We seek the biaxial strain in the (0001) plane at which AlGa3O6 (R3) has a minimum direct gap of 4.25 eV (tolerance 0.03 eV). The minimum direct gap is calculated with LAK, using VASP 6.6.1. All structures were first relaxed using PBE. Only -1, 0, +1 and +2 % may be used as settings for the runs.

We start at 0 % and obtain 4.19 eV. The value is below the target. With a single run the direction is unknown, so we try +1 %, which gives 4.01 eV. Wrong direction. The next run is on the other side, at −1 %, and gives 4.33 eV. Between the neighbouring settings −1 % and 0 % the result passes 4.25 eV, but neither comes within the tolerance. The best available is 0 %, giving 4.19 eV. Drawing a straight line between the two results, the target would be reached at about −0.4 %.